Number of layers as a control on the minimum direct gap of Sn2SeS3 (Cm)

For Sn2SeS3 (Cm), the question is which number of layers yields a minimum direct gap of 1.135 eV within 0.020 eV. Calculations with r2SCAN+D3(BJ), carried out in the unnamed code, provide the answer. Calculations are available only at the following settings: 1, 2, 3 and 4 layers.

Starting at 2 layers, the result is 1.419 eV. Being above the target, this result calls for a second run to fix the direction. At 1 layer, the value is 1.535 eV. Since the value moved in the wrong direction, we turn to 4 layers, on the opposite side, which gives 1.135 eV. That result is close enough to the target, so no further runs are needed. In total the search took three runs.